### Screening crystals that contain germanium by maximum zone-centre phonon frequency without LO shift

The search covers 12 crystals that contain germanium, looking for a maximum zone-centre phonon frequency without LO shift of 505.66 cm⁻¹ give or take 10.00 cm⁻¹. Each candidate is calculated in turn, with PBEsol in GPAW 26.7.0. The table lists the mean atomic mass of each candidate, which is already known.

```
candidate,structure,mean atomic mass (u)
SiGe,Pmma,50.36
GeSnTeSe,P4mm,99.48
GeSn2Te2Se,P3m1,107.37
HfSi5Ge6,C2,62.89
Si2Ge2SnC,I-4m2,55.36
ReGe2,I4/mmm,110.49
CsRbGeI6,F-43m,116.93
NiGe2,fluorite,67.98
HfPtGe,half-Heusler,148.73
MgGeTeSe,P4/mmm,75.88
ZnGeN2,R3m,41.51
SiGe7,P-43m,67.06
```

Earlier results suggest a rule for crystals that contain germanium. Those with a higher mean atomic mass mostly show a lower maximum zone-centre phonon frequency without LO shift, and the next candidate is picked accordingly. For CsRbGeI6, the first candidate, the maximum zone-centre phonon frequency without LO shift is 162.71 cm⁻¹. Since the value is too low, Si2Ge2SnC is chosen for its lower mean atomic mass of 55.36 u. Its result is 507.65 cm⁻¹. This crystal is the one sought. The search is complete after two runs.